The problem is to find the strain along [0001] under uniaxial stress at which the mean nearest-neighbour distance of SiGe2Pb (P3m1) reaches 2.5223 Å, within 0.0007 Å. Calculations with PBE in the unnamed code are used to answer it. Only the settings -2.25, -1.5, -0.75 and 0 % may be used for runs. Intermediate values are not accessible.

Starting at 0 %, we obtain 2.5324 Å.

We know from physics that stretching a crystal usually moves its atoms apart. With the present value too high, the appropriate next setting is -1.5 %, and the calculation there gives 2.5227 Å. This lies within the tolerance of the target, and the search ends here after two runs.